### Birefringence of AlF3 (ReO3 type) as a function of strain along [001] under uniaxial stress

The task is to find the strain along [001] under uniaxial stress at which the birefringence of AlF3 (ReO3 type) reaches 0.004, within 0.001. PBEsol calculations in VASP provide the answer. The available runs cover -1.5, 0, +1.5 and +3 % and no settings in between.

The search begins at 0 %, which gives 0.000.

Too low. Since one point does not fix the direction, a second run at +1.5 % follows and yields 0.004.

This lies within the tolerance around the target of 0.004, so the search stops after two runs.